Question: at which strain along [1-100] under uniaxial stress does the band gap of NaCrO2 (R-3m) reach 0.93 eV, within 0.01 eV? Calculations with LDA in CP2K 2026.2 answer it. Calculations can be done at -3, -2, -1 and 0 % and at no other settings.

A first run at 0 % yields 1.05 eV. Because the first run already sits at the end of the available range and its result is too high, the search continues on the one remaining side with -1 %, which yields 1.01 eV.

A straight line through the last two runs reaches the target at about -3.0 %. The nearest available setting, -3 %, gives 0.93 eV. The target, 0.93 eV, is reached within tolerance, so the search ends here after three runs.